Setting the volume per atom of Ni3Ge (Cu3Au type) by strain along [111] under uniaxial stress

We want the strain along [111] under uniaxial stress at which Ni3Ge (Cu3Au type) has a volume per atom of 10.99 Å³, give or take 0.01 Å³. I used PBEsol in the unnamed plane-wave code to find it. At the moment the only settings I can compute are -0.8, 0, +0.8 and +1.6 %.

I started at 0 %. That gives 10.95 Å³. Right now the value is too low. Since stretching a crystal usually gives it more volume, I moved to +0.8 %. The value there is 10.99 Å³. That is close enough to the target of 10.99 Å³, and I stopped there.